## Screening crystals that contain ruthenium for a target basal-plane Drude plasma energy

Among 10 crystals that contain ruthenium, one with a basal-plane Drude plasma energy of 7.448 eV (within 0.200 eV) is sought. Candidates are calculated one after the other with PBE in VASP. For each candidate, volume per atom is already known from earlier calculations and is listed here:

| candidate | volume per atom (Å³) |
|---|---|
| BaRu2As2 (I4/mmm) | 21.7 |
| NiRu5 (P-6m2) | 13.4 |
| TiCoRuW (P4mm) | 14.0 |
| HfPtRuSi2 (I-4m2) | 15.6 |
| RuMo (R-3m) | 14.8 |
| TaNb2Ru3 (P4/mmm) | 16.0 |
| IrRu (P-6m2) | 14.2 |
| YRu2P2 (I4/mmm) | 15.7 |
| CoRu2 (CdI2 type) | 13.0 |
| RuRe (WC type) | 14.3 |

Since earlier results for crystals that contain ruthenium show that a lower basal-plane Drude plasma energy is mostly found together with a larger volume per atom, the candidates were chosen accordingly. The search begins with TiCoRuW. Its basal-plane Drude plasma energy comes out as 4.880 eV. The value is too low. A candidate with a smaller volume per atom, CoRu2 at 13.0 Å³, was calculated next and yields 8.293 eV. The linear estimate based on the last two points gives a volume per atom of about 13.2 Å³. Among the candidates not yet calculated, NiRu5 is closest at 13.4 Å³. It gives 7.348 eV. With the target of 7.448 eV matched within tolerance, the search ends at this crystal after three runs.